Let us find the biaxial strain in the (001) plane at which Ge5Sn (C2/m) reaches an in-plane stress of 1.0 GPa, to within 0.1 GPa. We try settings one at a time, calculating each with VASP 6.6.1 at the PBE level. The available settings are limited to -1, -0.5, +0.5 and +1 %.

At +0.5 %, the first calculation gives 0.5 GPa.

The value so far is too low. Since more stretching needs more tensile stress, the next setting should be +1 %. It gives 1.0 GPa.

This is within the tolerance, so the search ends here.